**Matching a required strain normal to the plane of SnS2 (CdI2 type) through the biaxial strain in the (0001) plane**

The question was at which biaxial strain in the (0001) plane SnS2 (CdI2 type) would have a strain normal to the plane of 0.4 %, to within 0.1 %. Calculations with PBE+D3 in VASP 6.6.1 were used to answer it. Because runs were possible at -1, -0.5, +0.5 and +1 % only, the search was restricted to this set of settings.

A first run was made at -1 %. It gave 0.8 %.

At this point the value was too high. From physics, a crystal that is stretched in a plane usually gets thinner across it. Following this, +0.5 % was run next and gave -0.5 %.

The last two runs, joined by a straight line, pointed to about -0.54 %. Since the nearest available setting was -0.5 %, the run was made there. It gave 0.4 %.

This met the target of 0.4 % within the tolerance, so the search was complete.